At which biaxial strain in the (001) plane does the mean nearest-neighbour distance of K2Hf2O5 (Pnna) reach 2.1429 Å, within 0.0009 Å? PET-MAD-S 1.6 calculations in UPET are used to find out. No settings other than -2.25, -1.5, -0.75 and 0 % can be run.

The search begins at 0 %, with a result of 2.1548 Å.

The current value is too high. It is known that stretching a crystal usually moves its atoms apart. Accordingly, -1.5 % comes next and yields 2.1428 Å.

That matches the target of 2.1429 Å within the tolerance, and the search stops here.

Exactly 2.1429 Å would lie at about -1.487 %, interpolated between the runs.